## Notes on share of Nb replaced by V and the target lattice parameter c of Nb4N5 (I4/m)

The lattice parameter c of Nb4N5 (I4/m) should come to 4.131 Å (tolerance 0.010 Å). The share of Nb replaced by V is varied, and each setting is calculated with PBEsol in VASP. The available settings are 0, 25, 50, 75 and 100 %, and no others can be run.

The first setting tried is 25 %, which gives 4.202 Å.

The value is above the target. To learn the direction, 75 % is tried next and gives 4.060 Å.

Straight-line estimate: 50 %. The run at 50 %, nearest to it, yields 4.136 Å.

Close enough to 4.131 Å. Stopped after three runs.